The question considered here is which of 8 crystals of space group Fd-3m has a band gap of 2.9 eV, within 0.2 eV. The band gap is calculated for one candidate at a time with optB88-vdW in SIESTA. All structures used here were first relaxed with r2SCAN.

Known in advance for all candidates is the mean atomic mass, as listed here:

```
candidate,mean atomic mass (u)
Ti2C,35.9
Al2Si2O7,20.2
Sc2Si2O7,23.5
MgZnO2,30.4
V2Si2O7,24.5
Zr2C,64.8
Sc2C,34.0
Ta2C,124.6
```

The choice follows a trend seen in earlier results for crystals of space group Fd-3m, in which a higher mean atomic mass mostly goes with a smaller band gap.

The first calculation concerns Sc2C, and the result is 0.0 eV.

As the result falls short of the target, the next candidate should have a lower mean atomic mass. Al2Si2O7, with 20.2 u, gives 3.9 eV.

A straight line through the preceding two results points to a mean atomic mass of about 23.7 u. The candidate nearest this value is Sc2Si2O7 (23.5 u), for which 3.8 eV is obtained.

The value lies above the target. The search therefore turns to MgZnO2, whose mean atomic mass of 30.4 u is higher, and obtains 2.9 eV.

Since this result is within the tolerance, the crystal in question is the one looked for.